The biaxial strain in the (001) plane is varied until the volume per atom of AlMo3 (Pm-3n) lies within 0.1 Å³ of 14.7 Å³. The volume per atom is obtained with r2SCAN in VASP 6.6.1. Only the settings -2.4, -1.2, 0, +1.2 and +2.4 % are available for calculation.

The search starts at 0 %, which gives 15.2 Å³. The search has so far given a value that is too high. We used the fact that stretching a crystal usually gives it more volume to choose the next setting. That setting is -2.4 %. The result is 14.6 Å³. This result matches the target of 14.7 Å³ within the tolerance. The search ends here, after two runs. An interpolation between the runs gives about -2.00 % for exactly 14.7 Å³.